Tuning the pressure of CoSn (P6/mmm) by varying the biaxial strain in the plane normal to [001]

To find the biaxial strain in the plane normal to [001] at which CoSn (P6/mmm) has a pressure of −1.8 GPa (within 0.3 GPa), I ran r2SCAN calculations in the unnamed plane-wave code. Runs are restricted to the following settings: -0.84, -0.78, -0.69, +0.76 and +2.19 %.

The first run, at +2.19 %, gives −4.2 GPa.

So far the value is too low. The next setting follows from the fact that stretching a crystal lowers the pressure in it, which points to −0.69 %. Its result is 1.6 GPa.

Drawing a straight line through the last two results gives roughly +0.998 %. The next run is at +0.76 %, the nearest available setting, and gives −1.6 GPa.

With this result inside the tolerance, the search is complete after three runs.